## Finding the strain along [0001] under uniaxial stress that gives NaS (P6_3/mmc) a set uniaxial stress

The question is which strain along [0001] under uniaxial stress brings the uniaxial stress of NaS (P6_3/mmc) to −0.40 GPa, within 0.04 GPa. Each run uses PBE in VASP. Available settings for runs: -1, -0.5, +0.5 and +1 %, and none in between.

The search starts at −0.5 % and gets −0.21 GPa.

So far the result is too high, and more stretching needs more tensile stress. The search therefore moves to −1 %: −0.42 GPa.

This is within tolerance of the target, −0.40 GPa, and the search ends after two runs.